## Finding the biaxial strain in the (0001) plane that sets the band gap of BaMnO3 (R3m)

We look for the biaxial strain in the (0001) plane at which BaMnO3 (R3m) has a band gap of 2.61 eV. A deviation of up to 0.01 eV is accepted. Each run is an mBJ calculation with VASP. We did not relax the structures again here. They had already been relaxed with r2SCAN. Runs can be done at 0, +1.5, +3 and +4.5 % and nowhere else. Any answer has to come from one of these settings.

Run 1 is at 0 % and gives 2.77 eV. Run one sat at the edge of the available settings. The value it gave was too high. So the search can only move one way from here. Next up is +1.5 %, which gives 2.72 eV. Drawing a straight line through the last two results gives about +4.8 %. The next run is at +4.5 %, the nearest option. The result is 2.60 eV. This meets the target. At +4.5 %, the value is 2.60 eV, after three runs in total.